At which pressure does MgZrTiO5 (Cmc2_1) have a lattice parameter a of 3.8188 Å, within 0.0020 Å? The calculations below, done with PBEsol in Quantum ESPRESSO, answer this. The setup allows runs at 0, 2, 4 and 8 GPa and at no other settings.

At 0 GPa, the first run gives 3.8652 Å. The value so far is too high. Since pressure usually shortens the lattice parameters, the next run was 4 GPa, which gave 3.8398 Å. A straight line through the last two runs reaches the target at about 7.3 GPa. The nearest available setting is 8 GPa, which gives 3.8179 Å. This lies within the tolerance of the target, which ends the search.